### Crystals of space group P31m: selection by longitudinal speed of sound

This section searches 12 crystals of space group P31m for one with a longitudinal speed of sound of 5.2 km/s to within 0.2 km/s, calculating the longitudinal speed of sound of each candidate in turn with r2SCAN in VASP 6.6.1. Earlier calculations give the following values of the mean nearest-neighbour distance for the candidates.

| candidate | mean nearest-neighbour distance (Å) |
|---|---|
| AlGa2Ag3S6 | 2.42 |
| Cd5HgSe6 | 2.66 |
| Al2GaIn3Sb6 | 2.71 |
| Ga6AsN5 | 2.00 |
| In6AsN5 | 2.20 |
| Al6As5N | 2.22 |
| AlIn5N6 | 2.04 |
| Al2InSi3C3N3 | 1.86 |
| Cd6TeS5 | 2.57 |
| Al6AsN5 | 1.94 |
| AlIn2Si3C3N3 | 1.88 |
| Ga6As5N | 2.24 |

Trend for crystals of space group P31m from earlier results: larger mean nearest-neighbour distance, mostly lower longitudinal speed of sound. The search follows this trend. AlIn5N6 is taken first. Result: 6.1 km/s. Since the result exceeds the target, the search turns to In6AsN5, whose mean nearest-neighbour distance is larger, at 2.20 Å. Its result is 5.2 km/s. With a deviation from 5.2 km/s inside the tolerance, this crystal is the one sought.